Screening crystals that contain titanium for a target degree of spin polarisation near the Fermi level

To find which of 10 crystals that contain titanium came to a degree of spin polarisation near the Fermi level of 95.0 %, within 3.0 %, candidates were calculated singly in GPAW 26.7.0 with PW91. Before these calculations, all structures had been relaxed with PBE.

Below, the already known mean atomic mass is listed for every candidate.

```
candidate   structure  mean atomic mass (u)
TiIn3O6            R3                  48.8
HfTiCoSi2       I-4m2                  68.3
LaTiRuSnO6      F-43m                  50.3
ZrTiCoSi2       I-4m2                  50.8
TiGa3O6            R3                  35.3
TiCo4W          F-43m                  77.9
TiVO4           I-4m2                  27.1
TiAl3O6            R3                  22.5
TiVCrN3          P3m1                  32.1
CsTiCl3      P6_3/mmc                  57.4
```

Earlier results for crystals that contain titanium showed that those with a higher mean atomic mass mostly had a lower degree of spin polarisation near the Fermi level, and this guided the choice of candidates.

The search began with CsTiCl3, which gave 87.2 %. The value lay below the target, so LaTiRuSnO6, with a lower mean atomic mass (50.3 u), followed. It gave 62.8 %. LaTiRuSnO6 went against the expected trend, moving away from the target, which showed that more than the mean atomic mass mattered. To raise the value, TiGa3O6 was calculated next, its mean atomic mass being 35.3 u and thus lower. The result was 93.5 %. With this result the crystal sought was found, and no further candidates were calculated.